## Picking out one of the films that contain mercury by its ionisation energy

Which of 11 films that contain mercury has an ionisation energy of 5.03 eV, within 0.03 eV? To find out, we calculate the ionisation energy with PBEsol in GPAW, one candidate at a time.

Earlier calculations already give the band gap of each candidate, as listed in the following table.

```
candidate,crystal structure,film,band gap (eV)
Zn2Hg2SeS3(11-20),–,"8 Å, Se at the surface",1.41
Mg2HgSi3N6(110),–,"10 Å, Hg at the surface",2.15
MgZnHgS3(11-20),P3m1,6.0 Å,1.98
Cd2HgTeS2(11-20),P3m1,8.6 Å,1.18
Zn2HgTe2Se(11-20),P3m1,8.6 Å,1.28
HgS(10-10),P6_3mc,3.6 Å,0.81
Hg2TeS(11-20),P3m1,6.6 Å,1.17
CdHg2Te3(010),–,"14 Å, Te at the surface",0.61
Hg2PBr(11-20),R3m,6.4 Å,1.68
Cd3Hg3TeSe2S3(10-10),P31m,19.3 Å,0.44
K4HgP2(11-20),R-3m,8.4 Å,0.41
```

Earlier results for films that contain mercury show that those with a larger band gap mostly have a higher ionisation energy. We used this to guide our choice of candidates. Our first choice is HgS(10-10), with a calculated ionisation energy of 5.07 eV. That lies above the target, so we move to CdHg2Te3(010), which has a smaller band gap of 0.61 eV. The calculation gives 5.04 eV. So this is the crystal that was sought, and the search ends at this point.